This memo records a search for the biaxial strain in the (10-10) plane at which Ti3SiC2 (P6_3/mmc) reaches a density of 4.31 g/cm³, give or take 0.01 g/cm³. All runs use r2SCAN in the unnamed code. Runs are available only at 0, +1, +2 and +3 %.

My first setting was 0 %, which gives 4.51 g/cm³. It is known that stretching a crystal usually lowers its density. The value I have is too high, so I stepped to +2 % on the appropriate side and obtained 4.38 g/cm³. A straight line through the last two runs reaches the target at about +3.1 %. The nearest available setting is +3 %, which gives 4.31 g/cm³. That meets the target within tolerance. I ended the search after three runs.